**Selecting one of the crystals of space group Pmmm by its Fermi velocity**

Aim: to find which of 11 crystals of space group Pmmm has a Fermi velocity of 2.864 ×10⁵ m/s, within 0.100 ×10⁵ m/s. The Fermi velocity is calculated with PBE in GPAW, one candidate at a time.

The table below lists the mean nearest-neighbour distance of each candidate, taken from earlier calculations.

```
candidate  mean nearest-neighbour distance (Å)
CoNiW2                                  2.6453
CuPt3                                   2.7118
CoNiMo2                                 2.6206
Ta2AuPd                                 2.8189
CaPdSO                                  2.3079
TiZnNi2                                 2.5581
ZrTaGe2                                 2.7125
TiAl2W                                  2.7237
TiAlCoNi                                2.5147
CoCuPt2                                 2.6588
CaCuTeO                                 2.3958
```

The choice is guided by earlier results for crystals of space group Pmmm: in most of them, a larger mean nearest-neighbour distance is accompanied by a higher Fermi velocity. The calculation of TiAlCoNi, as first candidate, yields 3.120 ×10⁵ m/s. Above target. Next: CaCuTeO, smaller mean nearest-neighbour distance (2.3958 Å). Result: 3.787 ×10⁵ m/s. The outcome for CaCuTeO runs counter to the expected tendency. Clearly more than the mean nearest-neighbour distance matters here. The search is continued. Since the value lies above the target, CaPdSO is chosen for its smaller mean nearest-neighbour distance of 2.3079 Å. Its result is 2.860 ×10⁵ m/s. That identifies the crystal in question, and the search stops here.